Which of 12 crystals of two elements has a Young's modulus of 101.2 GPa, within 7.0 GPa? The Young's modulus is calculated with rev-vdW-DF2 in CP2K, one candidate at a time.

Below is the mean nearest-neighbour distance for each candidate, as found in earlier calculations.

```
candidate,structure,mean nearest-neighbour distance (Å)
PtSe2,CdI2 type,2.55
ScPt,CsCl type,2.84
CaAl2,cubic Laves,2.99
LaSn3,Cu3Au type,3.45
Ta2Si,antifluorite,2.61
YP,rock salt,2.83
IrO2,rutile,1.96
AlIr,CsCl type,2.61
MgAl,R-3m,3.00
YAl2,cubic Laves,2.94
RbH,rock salt,2.99
Sb2Se3,R-3m,2.89
```

For crystals of two elements, earlier results link a larger mean nearest-neighbour distance to a lower Young's modulus in most cases, which helps pick the next candidate.

The first candidate is IrO2, with a Young's modulus of 282.0 GPa. Above the target. ScPt has a larger mean nearest-neighbour distance, 2.84 Å, and gives 121.8 GPa. A straight line through the last two results puts the target at a mean nearest-neighbour distance of about 2.95 Å. YAl2 comes nearest among those left, at 2.94 Å, and gives 143.3 GPa. Contrary to the guide, YAl2 moves the result away from the target. Other factors besides the mean nearest-neighbour distance matter here. The search continues. Since the value is too high, MgAl is tried next for its larger mean nearest-neighbour distance of 3.00 Å. It gives 60.9 GPa. Since the value is too low, CaAl2 is tried next for its smaller mean nearest-neighbour distance of 2.99 Å. It gives 97.0 GPa. This crystal meets the target of 101.2 GPa, and the search ends after five runs.